Goal: a minimum direct gap of 2.53 eV for ScAlN2 (R-3m), within 0.01 eV, by adjusting the shear strain between [0001] and [11-20]. All runs use PBE in SIESTA. Calculations can be run at 0, +1.12, +2.25 and +3.38 %, but not at values in between or beyond these.

The run at +3.38 % comes first and gives 2.50 eV. Because the first run, at the end of the range, gave a value that was too low, I could only move in one direction. I chose +2.25 % and obtained 2.53 eV. The value is within the tolerance, which completes the search in two runs.